The question addressed is at which strain along [001] under uniaxial stress the mean nearest-neighbour distance of Co2Ni (Cm) comes to 2.433 Å, within 0.001 Å. It is answered with PBEsol calculations in VASP. Runs are possible only at the following settings: 0, +1, +2 and +3 %.

The search is started at +3 %, where 2.412 Å is obtained. +1 % was chosen next and gave 2.429 Å. It was selected because the first run, made at an extreme setting, gave a value that was too low, which leaves only the settings on one side.

As the last step fell short, the search continues in the same direction at 0 %, where 2.433 Å is found. With this, 2.433 Å is reached within the tolerance, and no further setting is tried.